I am searching for the biaxial strain in the (100) plane that brings the electronic permittivity of SnSiO4 (Cmmm) to 3.99, within 0.01. Each run is an LDA calculation in the unnamed code. I can only run the calculations at -1.6, -0.8, 0, +0.8 and +1.6 %.

First setting tried: +0.8 %. Result: 4.08. Above target. One run is not enough to choose a direction, so next is +1.6 %, giving 4.13. By a straight line through the last two results, the target lies at about -0.64 %. I ran the nearest setting, -0.8 %, and got 3.99. This is within tolerance, so the search ends after three runs.